# A chosen band gap for Na2SrGeS4 (I-42m), reached by varying the strain along [001] under uniaxial stress

The question is at what strain along [001] under uniaxial stress the band gap of Na2SrGeS4 (I-42m) equals 2.995 eV, give or take 0.006 eV. Each run is an r2SCAN calculation in GPAW 26.7.0. Only a fixed set of settings can be run here: -3, -1.5, 0, +1.5 and +3 %.

Run one is at -1.5 % and yields 2.956 eV. That falls short of the target. A second run at -3 % should show the direction, and it gives 2.992 eV. That is within the tolerance, so the search stops here.